This section determines, by r2SCAN calculations in the unnamed code, the strain along [1-100] under uniaxial stress for which the volume per atom of Ti2AlCuO6 (R3) is 9.74 Å³, within 0.01 Å³. Results may be obtained at -3, -2, -1 and 0 %, but not at intermediate or other settings.

Starting at 0 %, the calculation gives 9.78 Å³. At this stage the result was too high. It is known that stretching a crystal usually gives it more volume. Accordingly, the search moved to -1 %, where the calculated value was 9.74 Å³. This satisfies the tolerance. In total the search comprised two runs.